# Finding the shear strain between [100] and [010] that gives Mg2SiGeN4 (Pc) a chosen minimum direct gap

This page records a search for the shear strain between [100] and [010] at which the minimum direct gap of Mg2SiGeN4 (Pc) comes to 3.80 eV, with a tolerance of 0.01 eV. All runs use LDA in SIESTA. Only the settings 0, +1.5, +3 and +4.5 % are available for runs.

A first calculation at 0 % yields 3.85 eV. With the first run at the end of the available range and its result too high, the search can only move one way. Next is +3 %, which gives 3.81 eV. That is within the tolerance, and the search is complete.